## Finding a crystal with a given band gap among crystals that contain carbon

Which of 15 crystals that contain carbon has a band gap of 1.438 eV, within 0.200 eV? To find out, we calculate the band gap with HSE06 in VASP, one candidate at a time. Keep in mind that a different method, PBEsol, was used to relax the crystal structures before these calculations were done. We do not need to calculate the mean atomic mass, because it is already known for all candidates, and the table lists it.

| candidate | structure | mean atomic mass (u) |
|---|---|---|
| LiAgSe3C | Cc | 61 |
| TiC3O8 | Cmmm | 18 |
| In2CS | P3m1 | 68 |
| MgAg2C2O6 | R-3 | 33 |
| ZrSi5C6 | P3m1 | 25 |
| Y3TlC | Pm-3m | 97 |
| Al2CO | P-6m2 | 20 |
| SnC | wurtzite | 65 |
| Zn3Si2GeC3S3 | P31m | 38 |
| Y6GaInC2 | Fm-3m | 74 |
| GeC | zinc blende | 42 |
| Li2CN2 | I4/mmm | 11 |
| FeSe3C | R-3c | 61 |
| Si5CN8 | F-43m | 19 |
| CdCO3 | R-3c | 34 |

To choose among the candidates, we relied on a trend seen in earlier results for crystals that contain carbon: a higher mean atomic mass mostly goes with a smaller band gap.

1. The first candidate is In2CS, and its band gap comes out as 0.495 eV.
2. This is too low, so we next take a crystal with a lower mean atomic mass: LiAgSe3C, whose mean atomic mass is 61 u. It gives 1.582 eV.

This crystal fulfils the target of 1.438 eV. It is the one we were looking for, found after two runs.